The task is to find the biaxial strain in the plane normal to [001] that gives TiC (rock salt) a volume per atom of 9.22 Å³ within 0.05 Å³. Each run is an LDA calculation in the unnamed code. We can run the calculations at -3, -2, 0, +1, +2.5 and +3 % and at no other setting.

I started at 0 %, which gives 9.67 Å³. So far the value is too high. The next setting follows from the fact that stretching a crystal usually gives it more volume, which points to -2 %. Its result is 9.37 Å³.

A straight line through the last two runs reaches the target at about -3.00 %. The nearest available setting is -3 %, which gives 9.23 Å³. The value is acceptably close to 9.22 Å³, so no further runs are needed.

The runs from the description above, listed in the order they were done:

| strain (%) | volume per atom (Å³) |
|---|---|
| 0 | 9.67 |
| -2 | 9.37 |
| -3 | 9.23 |